Target: an elastic constant C12 of 36 GPa, tolerance 1 GPa, among 13 crystals of space group R3m. The calculations use PBE+D3(BJ) in VASP 6.6.1 and treat one candidate at a time.

The table lists the volume per atom of every candidate, taken from earlier calculations.

<table>
<tr><th>candidate</th><th>volume per atom (Å³)</th></tr>
<tr><td>CeZrS2O2</td><td>18.096</td></tr>
<tr><td>MoSeS</td><td>18.305</td></tr>
<tr><td>SbAsSe3</td><td>24.194</td></tr>
<tr><td>LiPO3</td><td>15.310</td></tr>
<tr><td>AsPTe2Se</td><td>24.311</td></tr>
<tr><td>InSe</td><td>29.316</td></tr>
<tr><td>InBPN</td><td>13.792</td></tr>
<tr><td>MoSe2</td><td>19.696</td></tr>
<tr><td>HfTeS</td><td>25.655</td></tr>
<tr><td>MoS2</td><td>17.169</td></tr>
<tr><td>Sc2Te2Se</td><td>26.931</td></tr>
<tr><td>WPBr</td><td>18.377</td></tr>
<tr><td>Bi2Sb2Te3S3</td><td>28.290</td></tr>
</table>

Among crystals of space group R3m, earlier results show that a larger volume per atom mostly goes with a lower elastic constant C12. This guides the choice. The candidate InBPN goes first and gives 66 GPa. The result exceeds the target. We move to a larger volume per atom and pick AsPTe2Se (24.311 Å³), which gives 24 GPa. The linear estimate from the last two results is a volume per atom of about 21.306 Å³. The nearest remaining candidate is MoSe2, at 19.696 Å³, which gives 43 GPa. That is too high, so the next candidate has a larger volume per atom: SbAsSe3, at 24.194 Å³. It gives 27 GPa. After four runs, no candidate remains in the expected range. Judging by the results and the rule behind the search, the wanted crystal should have a volume per atom between 19.696 Å³ and 24.194 Å³. No untried crystal lies there. The closest result comes from MoSe2, with 43 GPa.